## Crystals that contain tellurium with a given effective hole mass

Among 10 crystals that contain tellurium, one with an effective hole mass of 0.526 mₑ within 0.010 mₑ is sought. r2SCAN+rVV10 calculations in VASP treat one candidate at a time. Before these calculations, all structures had been relaxed with PBE. Earlier calculations give the minimum direct gap of each candidate, listed below.

```
candidate    structure  minimum direct gap (eV)
K2TeBr6          Fm-3m                      2.4
ZnCd2Te2Se        P3m1                      0.8
CdPbTe2           P3m1                      1.6
Mg3CdTe3S         Pmm2                      1.9
MgCd2Te2Se        P3m1                      0.9
Ge5SnTe4Se2         Cm                      0.7
CdPb3Te3S         Pmm2                      1.0
Mg3TeSeS          P3m1                      1.9
Cd2TeS              Cm                      0.8
BeCd2Te2Se        P3m1                      1.0
```

Earlier results for crystals that contain tellurium show that those with a larger minimum direct gap mostly have a larger effective hole mass. This trend guides the choice of candidates, and it applies only to crystals that contain tellurium.

K2TeBr6 comes first and gives 1.664 mₑ. The result exceeds the target. Next is ZnCd2Te2Se, whose minimum direct gap is smaller at 0.8 eV, and it gives 0.218 mₑ. The next candidate, CdPb3Te3S, has a larger minimum direct gap of 1.0 eV and gives 0.529 mₑ. The search stops here, since this crystal meets the target. Total: three runs.